The goal is a lattice parameter c of 6.6384 Å for Si (P6_3/mmc), give or take 0.0200 Å. The question is what share of Si replaced by Ge gets there. We use rev-vdW-DF2 calculations in CP2K 2026.2 to find out. Runs were possible at a fixed set of settings only. These were 0, 25, 50, 75 and 100 %.

At 50 %, the calculation gives 6.5329 Å. This falls short of the target. A single run cannot show the trend, so we test 25 %. It gives 6.4421 Å.

Draw a straight line through the last two points. It reaches the target near 79 %. At 75 %, the nearest option, the result is 6.6276 Å. That is within the tolerance, and the search ends.